Which of the 9 crystals of space group R3m reaches a Young's modulus of 69.30 GPa, within 6.00 GPa, follows from calculations with PBE+D4 in CP2K, run for one candidate at a time.

Earlier calculations provide the mean nearest-neighbour distance of every candidate. The table shows these values.

```
candidate  mean nearest-neighbour distance (Å)
Al2AsP                                    2.39
GaBP2                                     2.06
InSbSe3                                   2.78
ZnSiN2                                    1.78
BiSbSe3                                   2.88
MgZnSe2                                   2.49
Al2SbAs                                   2.52
ZnCdSe2                                   2.51
As2Te2Se                                  2.78
```

The search relies on a trend from earlier results for crystals of space group R3m: where the mean nearest-neighbour distance is larger, the Young's modulus is mostly lower. The first result, for GaBP2, is 199.53 GPa. Since the value lies above the target, the search picks As2Te2Se, whose mean nearest-neighbour distance of 2.78 Å is larger. It gives 79.93 GPa. The last two results, joined by a straight line, point to a mean nearest-neighbour distance of about 2.84 Å. BiSbSe3 (2.88 Å) lies nearest and gives 66.49 GPa. This crystal is the one the search looks for, so the search stops here.